In this example we search 14 crystals that contain silicon for one with a density of 3.049 g/cm³, within 0.200 g/cm³. Each candidate's density is calculated in turn with PBE in VASP 6.6.1. The table below lists the mean atomic mass of each candidate, which is already known.

| candidate | mean atomic mass (u) |
|---|---|
| Ta2Si2Ge (P-3m1) | 98.1 |
| Nd3Si2I (Imm2) | 102.6 |
| Ga2Si3 (R-3c) | 44.7 |
| Ni3PtSi4 (P4mm) | 60.4 |
| HfSiO4 (P4/mbm) | 45.1 |
| Ga2Si (P6/mmm) | 55.8 |
| GaSi2 (P6_3mc) | 42.0 |
| AlSi2 (I4/mmm) | 27.7 |
| Si2BiTe5 (I4/mmm) | 112.9 |
| VRu2Si6 (Fm-3m) | 46.8 |
| SiF2 (fluorite) | 22.0 |
| Si2Sn (R-3m) | 58.3 |
| SiC (P-4) | 20.0 |
| Si2B3 (Cmmm) | 17.7 |

We can use earlier results for crystals that contain silicon here: those with a higher mean atomic mass mostly have a higher density, so this guides the choice.

The search starts with Si2B3, for which we obtain 2.832 g/cm³. We are below the target, so we go to SiC, whose mean atomic mass is higher at 20.0 u. This gives 3.177 g/cm³. That falls within the tolerance, so the search among the crystals is complete.